The target is a volume per atom of 17.371 Å³ for Ba2SnO4 (I4/mmm), within 0.009 Å³. The setting to vary is the strain along [001] under uniaxial stress. Each run uses optB88-vdW in CP2K. We can run the calculation at -0.8, 0, +0.8 and +1.6 %, and at no other setting.

First run: at 0 %, the value is 17.243 Å³. The value so far is too low. We know that stretching a crystal usually gives it more volume. The next setting is therefore +0.8 %. It gives 17.303 Å³. From the last two runs, a straight line gives about +1.71 %. We take +1.6 %, the nearest setting. It returns 17.369 Å³. The result is close enough to 17.371 Å³. No further run is needed.